A search for maximum zone-centre phonon frequency without LO shift among crystals that contain phosphorus

This search uses r2SCAN in VASP 6.6.1 to calculate the maximum zone-centre phonon frequency without LO shift of 11 crystals that contain phosphorus, one at a time, until one comes to 396.4 cm⁻¹ within 20.0 cm⁻¹.

Earlier calculations already give the bulk modulus of each candidate:

| candidate | structure | bulk modulus (GPa) |
|---|---|---|
| Ga3P2N | P3m1 | 103.5 |
| ScNiP | half-Heusler | 129.3 |
| Al4P3N | P-43m | 109.0 |
| GaAlP2 | R3m | 89.8 |
| GaIn2Sb2P | I-4m2 | 54.1 |
| InBP2 | R3m | 89.2 |
| Al3AsP2 | Imm2 | 86.1 |
| Al2GaSbP2 | P3m1 | 73.4 |
| GaBP2 | P-4m2 | 119.5 |
| GaB2PN2 | P3m1 | 212.9 |
| Al4PN3 | P-43m | 163.3 |

Previous results for crystals that contain phosphorus point to a simple pattern. Where the bulk modulus is higher, the maximum zone-centre phonon frequency without LO shift is mostly higher as well, and the search follows that. First up is GaB2PN2, which gives 989.0 cm⁻¹. Too high, so the next pick has a lower bulk modulus. That is Al2GaSbP2, at 73.4 GPa, and it comes out at 444.0 cm⁻¹. Using a linear estimate, a bulk modulus of about 61.2 GPa should hit the target. The best match left is GaIn2Sb2P, with 54.1 GPa, and its result is 288.0 cm⁻¹. The search ends without a match. Based on the results so far and the rule guiding the search, the wanted crystal should have a bulk modulus between 54.1 GPa and 73.4 GPa, but none of the untried candidates falls in that range. The closest result was Al2GaSbP2's, at 444.0 cm⁻¹. This took three runs in total.